I am looking for a crystal among 12 films that contain magnesium whose work function is 5.7 eV, give or take 0.1 eV. Each candidate is calculated separately with PBEsol in GPAW.

I collected the mean nearest-neighbour distance of the candidates from earlier calculations in the following table.

| candidate | crystal structure | film | mean nearest-neighbour distance (Å) |
|---|---|---|---|
| MgZn2O3(001) | Immm | 4.5 Å | 2.0784 |
| Li2Mg3Au(10-10) | P-3m1 | 8.0 Å | 2.7669 |
| MgCdSe2(11-20) | R-3m | 5.9 Å | 2.6871 |
| MgZn2(001) | C2/c | 9.7 Å | 2.7232 |
| Ba5Ca2Mg3Ge5(100) | – | 12 Å, Ca at the surface | 2.9490 |
| Y2Mg3In3(111) | – | 10 Å, Mg at the surface | 3.1458 |
| Ba2Mg(101) | I4/mcm | 11.2 Å | 3.5540 |
| Mg3Si2Pb(111) | – | 15 Å, Pb at the surface | 2.7578 |
| MgCu2O3(010) | Pmmn | 4.7 Å | 2.0144 |
| MgCuBi(110) | half-Heusler | 6.7 Å | 2.6671 |
| Sr2Mg(10-10) | – | 11 Å, Mg at the surface | 3.6734 |
| MgPb(100) | – | 11 Å, Mg at the surface | 3.1312 |

Earlier results for films that contain magnesium show that those with a larger mean nearest-neighbour distance mostly have a smaller work function. This relation guides the choice among the candidates.

The first candidate is MgCdSe2(11-20), with a work function of 4.6 eV.

The value lies below the target, which points to a smaller mean nearest-neighbour distance. The next candidate is MgZn2O3(001), with 2.0784 Å, and it yields 5.6 eV.

This is the crystal I was looking for, so the search ends here.